Calculations with PBEsol in GPAW were used to determine at which biaxial strain in the (001) plane the density of HfTiGe2 (Pmma) comes to 8.961 g/cm³, within 0.007 g/cm³. Runs are available at 0, +1, +2 and +3 % and at no other settings, which means the setting in question can only be one of these.

Starting at +1 %, the calculation gives 9.046 g/cm³. It is known that stretching a crystal usually lowers its density. With the current value too high, this pointed the search toward +2 %, and the run there gave 9.005 g/cm³.

Drawing a straight line through the two most recent points puts the target at roughly +3.1 %, and the run at +3 %, the nearest available setting, yields 8.964 g/cm³. This lies within the tolerance, so the search ends here after three runs.

Each run mentioned above appears in the table that follows, listed in the sequence in which it was made.

| strain (%) | density (g/cm³) |
|---|---|
| 1 | 9.046 |
| 2 | 9.005 |
| 3 | 8.964 |